### Target mean nearest-neighbour distance for HfWN2 (P-6m2), varying the strain along [0001] under uniaxial stress

The question is at which strain along [0001] under uniaxial stress the mean nearest-neighbour distance of HfWN2 (P-6m2) comes to 2.185 Å, within 0.001 Å. It is settled by PET-MAD-S 1.6 calculations run in UPET 0.3.1. We can run at -2.4, -1.6, -0.8 and 0 %, nothing in between.

At -1.6 % the result is 2.177 Å. Current result too low, and stretching a crystal usually moves its atoms apart, so the search moves to 0 %. Result: 2.185 Å. Target reached within the tolerance after two runs, so no further runs are needed.